This search determines the share of P replaced by Sb that brings the lattice parameter c of B2PN (P3m1) to 4.8881 Å, within 0.0300 Å. Calculations use PBE and are performed in CP2K 2026.2. Runs are available only at the following settings: 0, 33.3, 66.7 and 100 %.

Starting at 66.7 %, the result is 5.2229 Å. Result too high. To establish the direction, the next run is at 33.3 %: 5.0408 Å. The last two results, joined by a straight line, put the target near 5 %. The run is made at 0 %, the closest available setting, and gives 4.8693 Å. This meets the target: at 0 % the value is 4.8693 Å. The search used three runs.